**Searching among crystals that contain cadmium for a target effective electron mass**

Goal: find which of 14 crystals that contain cadmium has an effective electron mass of 0.43 mₑ, within 0.02 mₑ. We calculate the effective electron mass one candidate at a time with PBE in GPAW. Each candidate's band gap is known from previous calculations and listed below.

| candidate | band gap (eV) |
|---|---|
| TaCd2BiO6 (R-3) | 1.96 |
| Mg3CdTe4 (Cm) | 1.75 |
| KScCd2F8 (Cm) | 3.66 |
| In2Cd3GeO8 (Cm) | 0.34 |
| InCd2SbS4Br2 (Cm) | 1.31 |
| Zn2Cd2HgSe3S2 (Cm) | 0.46 |
| MgZn2CdSe4 (P-42m) | 1.24 |
| Ba3Mg2CdB3O9F3 (R3) | 3.53 |
| MgCd3F8 (Immm) | 3.38 |
| MgZn6CdO8 (Cm) | 0.78 |
| CdGeN2 (P2_1/c) | 0.67 |
| CdGe2SnO7 (C2) | 1.68 |
| Cd8TeSe3S4 (P3m1) | 0.48 |
| CdHgPCl (Pmm2) | 0.91 |

Among crystals that contain cadmium, a larger band gap mostly goes with a larger effective electron mass in earlier results. We use that to guide the choice.

Starting with InCd2SbS4Br2: 0.35 mₑ.

That falls short. Trying a larger band gap with CdGe2SnO7 (1.68 eV) gives 0.23 mₑ.

The result for CdGe2SnO7 goes against the guide, so there is more at play than band gap. We keep going. Since the result is too low, the next choice is MgCd3F8, with a larger band gap of 3.38 eV. The calculation gives 0.47 mₑ.

The last result is above the target, so the search moves to a smaller band gap. TaCd2BiO6, with 1.96 eV, gives 0.44 mₑ.

That settles it: this is the crystal we were looking for.